We searched for the strain along [0001] under uniaxial stress at which the band gap of MoS2 (P6_3/mmc) equals 1.66 eV to within 0.01 eV. All runs used HSE06+D3 as implemented in VASP. Runs can be performed at 0, +0.75, +1.5 and +2.25 %, and at no other setting.

The initial run at 0 % resulted in 1.57 eV. At the end of the range, the first run fell short of the target. This leaves only settings on one side as candidates. We therefore turn to +0.75 %. It gives 1.61 eV. Drawing a straight line through the last two results gives about +1.69 % for the target. The closest setting available, +1.5 %, gave 1.66 eV. This run, at +1.5 %, gave 1.66 eV and met the target. In total, the search took three runs.